The task was to find the pressure that brought the lattice parameter c of Ba2ZrSnO6 (P4/mmm) to 4.1790 Å, within 0.0050 Å. Calculations were done with PBE in VASP 6.6.1. Only the settings 0, 3, 6 and 12 GPa were accessible to the calculations.

At 0 GPa, the first result was 4.2307 Å. So far the value had been too high. As pressure usually shortens the lattice parameters, the search continued at 3 GPa, where the result was 4.2019 Å. A linear estimate from the last two runs put the target near 5.4 GPa, so we ran at 6 GPa, the closest setting available. It gave 4.1756 Å. This met the target of 4.1790 Å within the tolerance after three runs in total.